The question is which of these 9 crystals that contain tellurium has a mean nearest-neighbour distance of 2.56 Å, within 0.02 Å. The mean nearest-neighbour distance is calculated with rev-vdW-DF2 in VASP, one candidate at a time. The following list gives the mean atomic mass of each candidate, known in advance.

| candidate | structure | mean atomic mass (u) |
|---|---|---|
| ReSnTe4 | P3m1 | 135.89 |
| CrPTe3 | C2/m | 93.15 |
| Cd2Si2Te3S3 | C2/m | 76.00 |
| SbAsTeSe2 | P2/m | 96.44 |
| W4Te3Se5 | Pm | 126.08 |
| GeSb4Te6S | P-3m1 | 113.11 |
| Hf2W2Te7Se | P3m1 | 141.40 |
| ReSnTe2S2 | P3m1 | 104.04 |
| GeSnSb4Te8 | P2/m | 121.37 |

Among crystals that contain tellurium, a higher mean atomic mass has mostly gone with a larger mean nearest-neighbour distance in earlier results, so the next candidate is chosen accordingly.

For Hf2W2Te7Se, the first candidate, the result is 2.79 Å. That is too high, so the next pick has a lower mean atomic mass: GeSb4Te6S, with 113.11 u. It gives 2.99 Å. Against the rule of thumb, GeSb4Te6S took the value further from the target. Clearly the mean atomic mass does not decide everything, and the search continues. To bring the value down, the next candidate has a lower mean atomic mass: Cd2Si2Te3S3 (76.00 u). The result is 2.50 Å. The result is below the target, so I moved to a crystal with a higher mean atomic mass, namely CrPTe3 at 93.15 u. It gives 2.57 Å. The value is acceptably close to 2.56 Å, which makes this crystal the answer.